Calculations with PBE in VASP are used to determine the pressure at which the density of MgGeN2 (R3m) equals 4.51 g/cm³, within 0.02 g/cm³. It is assumed that runs are possible at 0, 5, 10 and 15 GPa and at no other settings.

The search is begun at 0 GPa, where 4.21 g/cm³ is found. It is known that pressure raises the density. With the current value too low, the setting is therefore moved to 5 GPa, and 4.37 g/cm³ is obtained. A straight line through the last two runs reaches the target at about 9.4 GPa. The nearest available setting is 10 GPa, which gives 4.50 g/cm³. The target of 4.51 g/cm³ is thus met within the tolerance, and the search is complete after three runs.